# The density of GaInP2 (R3m) as a function of pressure, with a search for a target value

I look for the pressure at which the density of GaInP2 (R3m) comes to 4.741 g/cm³, within 0.010 g/cm³, using PET-OMat-S+D3(BJ) in UPET 0.3.1. My calculations cover 0, 1.5, 3 and 4.5 GPa and nothing else.

My first run is at 0 GPa and yields 4.478 g/cm³.

The last result was too low. Since pressure raises the density, the target lies toward 1.5 GPa, and that run gave 4.569 g/cm³.

From a straight line through the last two points, the target should lie at about 4.3 GPa. The closest setting I can use is 4.5 GPa, and it gives 4.736 g/cm³.

This is within the tolerance, so I stopped after three runs.